**Screening crystals of three elements for a chosen formation energy**

Our goal is to find, among 9 crystals of three elements, a crystal with a formation energy of -1.062 eV/atom, to within 0.040 eV/atom. The formation energy is calculated with PBEsol in Quantum ESPRESSO 7.5, one candidate at a time.

The table below gives the mean atomic mass of each candidate, which we know in advance.

| candidate | structure | mean atomic mass (u) |
|---|---|---|
| TaNbP2 | P3m1 | 84.0 |
| AuPdGe2 | Pmn2_1 | 112.2 |
| HgBiS2 | P3m1 | 118.4 |
| Nb3CN2 | Immm | 53.1 |
| Hf3TiC4 | Cmmm | 78.9 |
| NiCu8Pt3 | I-4m2 | 96.0 |
| Zr3Ge4Sn | P-43m | 85.4 |
| YNbO4 | P-1 | 41.0 |
| AlCoNi6 | P4/mmm | 54.8 |

Earlier results for crystals of three elements show that those with a higher mean atomic mass mostly have a higher formation energy, and we use this to guide the choice. The first candidate is AuPdGe2, which gives -0.217 eV/atom. The result exceeds the target. The next choice, NiCu8Pt3, has a lower mean atomic mass of 96.0 u and gives -0.091 eV/atom. With NiCu8Pt3 we actually got further from the target, which the rule of thumb didn't predict. Clearly the mean atomic mass doesn't decide everything. Since the result is above the target, we look for a lower mean atomic mass. TaNbP2, at 84.0 u, gives -0.149 eV/atom. The result exceeds the target, so a lower mean atomic mass is needed. Nb3CN2 has 53.1 u and gives -1.041 eV/atom. So this crystal is the one we wanted, and we are done.